Sought: which of 11 films with (110) faces has an ionisation energy of 3.977 eV, within 0.080 eV. The ionisation energy is calculated with WC in GPAW 26.7.0, one candidate at a time. Prior to these calculations, all structures had been relaxed with r2SCAN.

Known band gap of the candidates, from previous calculations:

```
candidate     crystal structure             film  band gap (eV)
ScAsO4(110)            I4_1/amd            9.5 Å           3.49
GaCuS2(110)               I-42d            7.5 Å           1.46
BeSiAs2(110)              I-42d           15.1 Å           0.38
BeS(110)            zinc blende           10.3 Å           4.48
CsTlICl(110)               P4mm            6.8 Å           3.42
Si(110)                    Ia-3  9.3 Å, H-capped           0.57
PbSe(110)             rock salt            8.6 Å           1.06
AgInTe2(110)              I-42d            6.8 Å           0.99
ZnSnAs2(110)              I-42d            8.3 Å           0.46
Ga2InP3(110)             Cmc2_1           11.6 Å           1.50
Mg2Si(110)         antifluorite           11.2 Å           0.20
```

Among films with (110) faces, a larger band gap has mostly gone with a higher ionisation energy in earlier results. The choice is guided by this. ScAsO4(110) is calculated first. Its ionisation energy comes out as 7.854 eV. Since the last value exceeds the target, a candidate with a smaller band gap is chosen. Mg2Si(110) (0.20 eV) gives 3.934 eV. With this, a crystal matching the target of 3.977 eV is identified. The search ends here.